Finding the share of S replaced by Se that gives LaS (rock salt) the wanted density

The question here is at which share of S replaced by Se the density of LaS (rock salt) reaches 6.0 g/cm³, within 0.1 g/cm³. Calculations with r2SCAN+D3(BJ)-ATM in the unnamed code are used to answer it. The available settings are limited to 0, 25, 50, 75 and 100 %, and no runs are possible between or beyond them.

The search begins at 25 %. The result is 5.8 g/cm³. The value is below the target. With only one run it is not yet clear which direction raises it, so the next run is at 0 %, which gives 5.6 g/cm³. The straight line through the last two points crosses the target at about 50 %. Running at 50 %, the closest available setting, gives 6.0 g/cm³. This meets the tolerance, and no further runs are needed.